The task is to find the strain along [0001] under uniaxial stress at which the minimum direct gap of YCl3 (P6_3/m) reaches 4.487 eV, within 0.010 eV. rSCAN calculations in Quantum ESPRESSO 7.5 provide the answer. Before these runs, r2SCAN relaxes each crystal structure. The setup permits calculations at -2.4, -1.6, -0.8 and 0 % and at no other settings.

A first calculation at 0 % returns 4.513 eV. The search opens at the extreme end of the range, and the result there is too high. That leaves settings on one side only. We run -0.8 % next and obtain 4.465 eV. The available settings do not include one that hits the target. Settings -0.8 % and 0 % are adjacent and their results enclose 4.487 eV, but both miss the tolerance. Setting -0.8 % gives the closer value, 4.465 eV. A straight line through the two results crosses the target at about -0.43 %.